Among 9 crystals that contain molybdenum, we search for one with a density of 4.4 g/cm³ within 0.4 g/cm³, calculating each candidate separately with r2SCAN in VASP. The mean atomic mass is already known for each candidate and is listed in the table below.

| candidate | structure | mean atomic mass (u) |
|---|---|---|
| MoSiC | I4mm | 45.3 |
| Cr3Mo3Sn2 | R32 | 85.2 |
| Co3Mo | Cu3Au type | 68.2 |
| MoSO6 | P4/mbm | 28.0 |
| Ta2W3MoC6 | Cm | 90.1 |
| NbMo2N3 | P6_3/mmc | 54.5 |
| TiNb2MoS8 | Pm | 48.8 |
| Ta2VMoC4 | C2/m | 69.6 |
| Pd3Pt5Mo4 | C2 | 139.9 |

The next candidate was chosen using a trend from earlier results for crystals that contain molybdenum: a higher mean atomic mass mostly goes with a higher density.

For the first candidate, NbMo2N3, the result is 8.8 g/cm³. Too high, so a crystal with a lower mean atomic mass is tried: MoSO6, at 28.0 u, which gives 4.3 g/cm³. This crystal meets the target within the tolerance, which ended the search after two runs.